### What biaxial strain in the (001) plane gives BaSrCa2Ti4O12 (I4/mmm) the minimum direct gap we want?

We want the biaxial strain in the (001) plane at which BaSrCa2Ti4O12 (I4/mmm) has a minimum direct gap of 1.796 eV, to within 0.005 eV, and we find it with PBE calculations in VASP. Runs are possible at 0, +1, +2 and +3 %, and at no other settings.

We start at +3 % and get 1.757 eV. The opening run sat at one end of the range of settings, and its value was too low. With only one direction left to explore, we move to +1 %, which produces 1.833 eV. Drawing a straight line through the last two results puts the target near +2.0 %. We take +2 %, the closest setting on offer, and get 1.793 eV. With this result inside the tolerance, the search is complete after three runs.